We seek the pressure at which Zr3PbO4F6 (Fm-3m) has a maximum zone-centre phonon frequency without LO shift of 670 cm⁻¹, to within 3 cm⁻¹, and determine it with PET-OMAD-S calculations in UPET 0.3.1. Only a discrete set of settings can be examined here, namely 0, 4, 8, 12 and 16 GPa.

At 0 GPa, the starting point, the result is 642 cm⁻¹. The first run used a setting at one end of the available range, and its value came out too low. Only the settings on one side of it therefore remain, and the next is 8 GPa, which gives 671 cm⁻¹. The target of 670 cm⁻¹ is thus met within the tolerance, and the search ends.